This work finds, by PBEsol calculations with VASP, the pressure for which the lattice parameter b of Al2O3 (C2/m) equals 2.889 Å to within 0.002 Å. The accessible settings are limited to 0, 2.5, 5, 7.5 and 10 GPa.

A first calculation at 0 GPa returns 2.921 Å.

The value so far is too high. Since pressure usually shortens the lattice parameters, the next run uses 5 GPa and gives 2.899 Å.

Next comes 7.5 GPa, the setting closest to the linear estimate of about 7.3 GPa. It gives 2.889 Å.

The result agrees with the target of 2.889 Å within the tolerance, and the search is complete.